**Finding the share of Sc replaced by Ti that gives ScRu (CsCl type) a chosen longitudinal speed of sound**

The question here is at which share of Sc replaced by Ti the longitudinal speed of sound of ScRu (CsCl type) reaches 5.496 km/s, to within 0.060 km/s. We answer it with PBEsol calculations in Quantum ESPRESSO. Only a fixed set of settings is available for the runs, namely 0, 25, 50, 75 and 100 %.

To start, we try 100 %, which gives 6.660 km/s.

With the starting setting at one extreme and its result too high, the remaining options all lay in one direction. Following that direction, 75 % was run next and gave 6.461 km/s.

Since the last step helped but did not reach the target, we take 50 %, further along, and get 6.189 km/s.

That was a step the right way, yet too small. The next run is further on, at 0 %, and it yields 5.529 km/s.

This meets the target within the tolerance, and the search stops here. All together, four runs were made.

The next table gathers the runs from this section in the sequence in which they were done.

| share replaced (%) | longitudinal speed of sound (km/s) |
|---|---|
| 100 | 6.660 |
| 75 | 6.461 |
| 50 | 6.189 |
| 0 | 5.529 |